Search over the number of layers for MoSe2 (P6_3/mmc), target band gap 1.56 eV, tolerance 0.04 eV. Method PBE+D3(BJ), program VASP 6.6.1. Runs can be set up at 1, 2, 3 and 4 layers. Intermediate settings are not possible.

The first calculation, at 4 layers, yields 0.85 eV. The starting setting was the end of the available range, and its value was too low. The search can move in one direction only. Next: 3 layers, giving 0.92 eV. Right direction, too short a step. Run at 1 layer: 1.56 eV. The target was 1.56 eV, and this result is within tolerance. Done.